I used PBEsol+DMFT in w2dynamics 1.1.5 on the bands of Quantum ESPRESSO 7.5 to find which of 8 crystals that contain oxygen reaches a maximum lasting d-shell moment of 3.715 μB. The tolerance was 0.100 μB, and each run covered one candidate. The structures were not relaxed with the method used here. That step was done with r2SCAN. DMFT describes the paramagnet at 600 K.

From earlier calculations we have the maximum instantaneous d-shell moment for each candidate:

```
candidate           max. instantaneous moment of a d shell (μB)
FePbO2 (Cmcm)                                             3.746
SrNi2O3 (Cmmm)                                            1.858
ZrNiO3 (R-3)                                              1.914
TiTaPb2O6 (P4/mmm)                                        1.268
Sr3V2O7 (I4/mmm)                                          1.574
La2MnGaO6 (R-3)                                           3.925
Sr2YFeO6 (Fm-3m)                                          3.170
TiVO4 (P2_12_12_1)                                        1.558
```

I went by a trend seen in earlier results for crystals that contain oxygen. Those with a larger maximum instantaneous d-shell moment mostly have a larger maximum lasting d-shell moment.

The first candidate is SrNi2O3. Its maximum lasting d-shell moment comes out as 1.804 μB. This falls short. FePbO2 has a larger maximum instantaneous d-shell moment, 3.746 μB, so I tried it next. It gives 3.669 μB. That settles it, after two runs in total.